The task is to find which of 12 crystals that contain zirconium has a band gap of 2.39 eV, within 0.10 eV. The band gap is calculated for one candidate at a time, with PBE in GPAW. A prior relaxation with LDA provided the structures for these calculations.

The following table gives the mean atomic mass of each candidate, known beforehand.

| candidate | structure | mean atomic mass (u) |
|---|---|---|
| ZrGeO4 | I-4m2 | 38.0 |
| KLaZr2O6 | Pmm2 | 45.6 |
| ZrTiSiGe | Pm | 60.0 |
| ZrTiPb2O6 | I4mm | 64.9 |
| ZrHf2TiSe8 | P-42m | 94.0 |
| ZrTiN | Pmn2_1 | 51.0 |
| ZrZnIr4 | F-43m | 154.2 |
| ZrHfSe4 | Pmmn | 97.6 |
| ZrTiPb2O6 | P4mm | 64.9 |
| ScZrInCo2 | Cmmm | 73.8 |
| Zr2HfTiSi4 | Pmm2 | 65.1 |
| ZrRu2MoN2 | P4mm | 69.6 |

Within crystals that contain zirconium, the band gap is mostly smaller where the mean atomic mass is higher. This rule from earlier results directs the search.

The first run is for ZrRu2MoN2. It gives 0.00 eV.

The value is below the target. The next candidate should have a lower mean atomic mass. ZrGeO4 has 38.0 u, and it gives 3.33 eV.

By a straight line through the last two points, the target lies near a mean atomic mass of 46.9 u. Of the candidates left, KLaZr2O6 is closest, with 45.6 u. It yields 3.28 eV.

This is above the target. The next crystal is Zr2HfTiSi4, whose mean atomic mass of 65.1 u is higher. It gives 0.00 eV.

A linear estimate gives about 50.9 u for the mean atomic mass. Among the remaining crystals, ZrTiN at 51.0 u is nearest. It gives 0.00 eV.

This search found no crystal that meets the target of 2.39 eV. After five runs, the expected mean atomic mass lies between 45.6 u and 51.0 u. None of the candidates not yet tried has a value there. The closest result came from KLaZr2O6, at 3.28 eV.